The target is a volume per atom of 19.9 Å³ for Y3ScCu4 (Im-3m), with a tolerance of 0.1 Å³, and the setting to be varied is the biaxial strain in the (001) plane. The calculations are done with PBE in the unnamed plane-wave code. Only the settings -3, -1.5, 0, +1.5 and +3 % are available for the runs.

At +1.5 %, the first run gives a value of 20.5 Å³. Stretching a crystal usually gives it more volume, as is known from physics. With the current value too high, this fixes the side on which the next setting lies, and −1.5 % was therefore run. Its result was 19.9 Å³. This is close enough to the target to end the search, which took two runs in total.